### The biaxial strain in the (0001) plane at which Ge (P6_3/mmc) attains a prescribed density

We determine the biaxial strain in the (0001) plane for which the density of Ge (P6_3/mmc) comes to 5.29 g/cm³, within 0.01 g/cm³, by a sequence of calculations with PBE in CP2K. At settings other than -3, -2, -1 and 0 %, no runs could be done.

A first run is made at -2 %. It gives 5.20 g/cm³.

It is known that stretching a crystal usually lowers its density. With the current value too low, the search therefore moves to -3 %, where the result is 5.29 g/cm³. This lies within the tolerance, and the search ends after two runs.